### Finding the strain along [010] under uniaxial stress that gives Mg2Zn3CdO6 (Cm) a target uniaxial stress

At which strain along [010] under uniaxial stress does the uniaxial stress of Mg2Zn3CdO6 (Cm) reach -1.4 GPa, within 0.3 GPa? Calculations with SevenNet-0+D3(BJ) in SevenNet 0.13.0 answer this. Only the settings -3, -1.5, +1.5 and +3 % are available for runs.

The search starts at -3 % with a result of -3.2 GPa.

The current value is too low. Since more stretching needs more tensile stress, the next run uses +1.5 %, which gives 1.5 GPa.

The linear estimate from the last two runs is about -1.3 %. The next run uses the nearest available setting, -1.5 %, and gives -1.5 GPa.

This meets the target -1.4 GPa within the tolerance. The search ends here, after three runs.